The biaxial strain in the (10-10) plane required for a chosen strain normal to the plane in In6As5N (P31m)

We wish to determine the biaxial strain in the (10-10) plane for which In6As5N (P31m) has a strain normal to the plane of −0.72 %, allowing a tolerance of 0.20 %. Each trial is a calculation with CHGNet 0.3.0+D3(BJ), carried out in the chgnet package. Calculations are available only at the following settings: -1, -0.5, +0.5 and +1 %.

We begin at −0.5 %, which yields 0.99 %. We know from physics that a crystal that is stretched in a plane usually gets thinner across it. With the present value too high, the appropriate next setting is +0.5 %, and the calculation there gives −0.78 %. This agrees with the target within the tolerance, and the search concludes. By interpolation between the runs, a value of precisely −0.72 % would be expected at about +0.466 %.